**Searching over the biaxial strain in the (100) plane for a chosen mean nearest-neighbour distance of Ti2NbVN4 (C2/m)**

Which biaxial strain in the (100) plane brings the mean nearest-neighbour distance of Ti2NbVN4 (C2/m) to 2.0781 Å, give or take 0.0005 Å? The calculations below, done with r2SCAN in VASP 6.6.1, settle it. The available runs are at -0.8, 0, +0.8 and +1.6 %, and computing at any other setting was not possible.

A first run at −0.8 % yields 2.0678 Å. Here the physics helps: stretching a crystal usually moves its atoms apart. With the current value too low, the search moves to +0.8 %, giving 2.0746 Å. Drawing a straight line through the last two points puts the target near +1.62 %. At +1.6 %, the closest setting available, the result is 2.0780 Å. Close enough: the result is within tolerance, and three runs were needed in total.

All runs in one place, in the order they were done:

```
strain (%)  mean nearest-neighbour distance (Å)
−0.8                                     2.0678
0.8                                      2.0746
1.6                                      2.0780
```